Searching crystals of space group P-6m2 for a given Debye temperature

Among 17 crystals of space group P-6m2, we seek a Debye temperature of 285 K, within 20 K. Each trial is one MACE-MPA-0 calculation in MACE 0.3.16.

Below, mean nearest-neighbour distance for each candidate, taken from earlier calculations.

| candidate | mean nearest-neighbour distance (Å) |
|---|---|
| TiMo2N3 | 2.159 |
| CaCdAsBr | 2.786 |
| MnZnSe2 | 2.543 |
| NbCo6W | 2.501 |
| NiAgRu6 | 2.660 |
| Fe2SbSe | 2.515 |
| Cr3WN4 | 2.059 |
| MnBC | 1.870 |
| TiCo4Ge | 2.392 |
| Zr6AlSiC4 | 2.405 |
| PtRu5 | 2.648 |
| La2InBiO6 | 2.267 |
| Zr4SeC2S | 2.440 |
| TaNb3C4 | 2.124 |
| AlInP2 | 2.520 |
| ScAlGa2O6 | 1.971 |
| Sc2Se2S | 2.633 |

Earlier results for crystals of space group P-6m2 show that a larger mean nearest-neighbour distance mostly goes with a lower Debye temperature. This guides the choice.

Calculating TiMo2N3 first yields a Debye temperature of 729 K. Too high, so the next pick has a larger mean nearest-neighbour distance: CaCdAsBr, 2.786 Å, giving 149 K. By a straight line through the last two points, the target needs a mean nearest-neighbour distance near 2.639 Å. Sc2Se2S, with 2.633 Å, is closest among the rest and yields 262 K. To bring the value up, we choose a smaller mean nearest-neighbour distance. MnZnSe2 has 2.543 Å and gives 189 K. With MnZnSe2, the result departs from the target despite the rule of thumb. Mean nearest-neighbour distance is therefore not everything, and we proceed. Since the value is too low, Zr6AlSiC4 follows, its mean nearest-neighbour distance being smaller at 2.405 Å. It yields 589 K. Linear estimate from the last two results: a mean nearest-neighbour distance of about 2.510 Å. The closest remaining candidate is Fe2SbSe, at 2.515 Å. It gives 289 K. This is the crystal sought, found after six runs.